# Selecting among crystals that contain zinc by band gap

There are 15 crystals that contain zinc to choose from. We look for one with a band gap of 3.04 eV, within 0.10 eV, calculating one candidate at a time with PBE in GPAW. The calculations start from structures relaxed with another method, r2SCAN.

The candidates and their known mean atomic masses appear in the table.

| candidate | structure | mean atomic mass (u) |
|---|---|---|
| MgZn3O4 | Pm | 35.56 |
| Zn6Te5S | C2 | 88.53 |
| Mg3Zn5Te8 | Pm | 88.79 |
| Zn6Se5S | Cm | 68.27 |
| Zn3Cd2HgS6 | P3m1 | 67.83 |
| CaZn2Sb2 | P-3m1 | 82.87 |
| Zn3TeSe2 | P6_3mc | 80.28 |
| ZnGeO3 | R3c | 37.20 |
| ZnCd2Te3 | Imm2 | 112.17 |
| CdZnS2 | Ima2 | 60.48 |
| ZnCd9Hg2S12 | Cm | 77.62 |
| Mg3ZnSe3S | Cm | 50.91 |
| Mg4ZnSe2S3 | Imm2 | 41.67 |
| MgTi2ZnO6 | C2/c | 28.14 |
| TiZnO3 | R-3 | 32.25 |

Among crystals that contain zinc, a higher mean atomic mass has in earlier results mostly gone together with a smaller band gap. The search draws on this tendency.

For MgZn3O4, the first candidate, the calculation yields 1.34 eV.

The next candidate, MgTi2ZnO6, has a lower mean atomic mass of 28.14 u, since the last result was too low. It gives 3.47 eV.

The straight line through the previous two results points to a mean atomic mass of about 29.64 u. The nearest candidate left is TiZnO3, whose mean atomic mass is 32.25 u. The result is 3.10 eV.

With this result the target is met within the tolerance. This crystal is the answer, and the search took three runs.